For HfSn3Se5S3 (Pm), we look for the biaxial strain in the (001) plane giving a density of 5.98 g/cm³, accepting results within 0.01 g/cm³. The calculations use PBE+D3(BJ) in VASP. No intermediate settings are available, as runs are limited to -2.25, -1.5, -0.75 and 0 %.

A first calculation at 0 % returns 5.82 g/cm³. Because stretching a crystal usually lowers its density and the current value is too low, the workflow selects -0.75 % as the next setting. It returns 5.88 g/cm³.

Drawing a straight line through the two most recent points suggests about -2.00 %. The closest setting that can be used is -2.25 %, yielding 5.98 g/cm³. The result is close enough to 5.98 g/cm³, and the search stops here after three runs.